The question is at which shear strain between [110] and [001] the band gap of Cs2SnPbCl6 (P4/mmm) reaches 1.063 eV, within 0.004 eV. Calculations with PBEsol in VASP are used to answer it. No settings other than 0, +1.8, +3.6 and +5.4 % can be run.

The first setting tried is +1.8 %. It gives 1.042 eV. This value is too low. One run does not show which way to move, so a second run is made at +3.6 %. It gives 1.008 eV.

Drawing a straight line through the two latest points places the target near +0.7 %. The run is made at 0 %, the nearest available setting, and gives 1.065 eV. This meets the target of 1.063 eV within the tolerance. Three runs were needed in total.